**Selecting by maximum zone-centre phonon frequency without LO shift among crystals of three elements**

The task is to identify, from 12 crystals of three elements, a crystal whose maximum zone-centre phonon frequency without LO shift equals 221.19 cm⁻¹ within 20.00 cm⁻¹. I proceed candidate by candidate, calculating the maximum zone-centre phonon frequency without LO shift with MACE-MPA-0+D3(BJ) in MACE.

The candidates and their known mean atomic masses are as follows.

```
candidate          mean atomic mass (u)
InGeTe3 (R-3)                     114.0
MgHfO3 (P4mm)                      50.2
TiPtS4 (P2/m)                      61.9
Hf3TiSe8 (P-4m2)                  101.3
In4Se3S (P3m1)                     91.0
Cd2TeSe (P-4m2)                   107.8
ZrHf4Se10 (P-3m1)                 106.3
Lu3NbO7 (Cmmm)                     66.3
ScGa3O6 (R3)                       35.0
LiBiCl4 (C2/m)                     59.6
NaSbO3 (R3c)                       38.5
ZrSiC2 (P3m1)                      35.8
```

In earlier results for crystals of three elements, the mean atomic mass and the maximum zone-centre phonon frequency without LO shift have mostly moved in opposite directions, a higher mean atomic mass going with a lower maximum zone-centre phonon frequency without LO shift. I follow this trend in picking the next candidate.

For ScGa3O6, the first candidate, I obtain 655.15 cm⁻¹.

The result is above the target. Moving to a higher mean atomic mass, I took In4Se3S, at 91.0 u, which gives 264.64 cm⁻¹.

From the last two results, a linear estimate gives a mean atomic mass of about 97.2 u for the target. The candidate left with the closest mean atomic mass is Hf3TiSe8 (101.3 u), and it gives 230.98 cm⁻¹.

That matches the target of 221.19 cm⁻¹, and the search among the crystals is complete.